The task is to pick, from 8 crystals that contain arsenic, a crystal whose band gap is 1.21 eV, give or take 0.04 eV. Each candidate is calculated in turn with revPBE, using FLEUR. Before these calculations, the crystal structures had been relaxed with PBEsol. We already know the mean atomic mass of every candidate. It is shown in the table below.

| candidate | structure | mean atomic mass (u) |
|---|---|---|
| AlAs | zinc blende | 51 |
| Ca4As2O | I4/mmm | 47 |
| Al3As2P | Imm2 | 44 |
| Al2Ga2AsP3 | Amm2 | 45 |
| Al2BAs3 | I-4m2 | 48 |
| Al2In2AsN3 | Cm | 50 |
| Ga2InAsP2 | P3m1 | 65 |
| CaZn2As2 | P-3m1 | 64 |

When we choose among the candidates, a pattern from earlier results helps. In crystals that contain arsenic, those with a higher mean atomic mass mostly have a smaller band gap.

First we take Al2Ga2AsP3, for which the band gap is 1.41 eV. To bring the value down, a crystal with a higher mean atomic mass is needed. Al2BAs3, with a mean atomic mass of 48 u, gives 0.84 eV. The last two results define a straight line, and that line meets the target at a mean atomic mass of about 46 u. Of the remaining candidates, Ca4As2O, with 47 u, is the best match. It gives 1.21 eV. Because this result is within the tolerance, this crystal is the one we were looking for.